The task is to pick, from 11 crystals of space group Cm, a crystal with a shear modulus of 124.75 GPa within 1.00 GPa. We calculate the shear modulus with MACE-MPA-0 in MACE 0.3.16, one candidate at a time.

Earlier calculations give the volume per atom for every candidate, as listed in the following table.

| candidate | volume per atom (Å³) |
|---|---|
| Ga3InSb3P | 28.978 |
| Li2TaNbO6 | 12.839 |
| AlGaInSb2As | 29.675 |
| ZrHfInTlO6 | 20.850 |
| AlGa3GeSb2Te | 28.601 |
| Al2Ga3InP6 | 21.794 |
| AlGa4Sb2As3 | 25.908 |
| Zn3CdHg2Se3S3 | 25.043 |
| GaIn3Sb4 | 34.446 |
| ScAlIn4N6 | 14.814 |
| YSc4AlN6 | 11.671 |

Earlier results help here. Among crystals of space group Cm, those whose volume per atom is larger mostly have a shear modulus that is lower, and this guides the choice. We begin with ZrHfInTlO6, which gives 19.71 GPa. This is too low, so we turn to a crystal with a smaller volume per atom: YSc4AlN6, with 11.671 Å³. It gives 125.27 GPa. This is the crystal we wanted, and the search ended after two runs.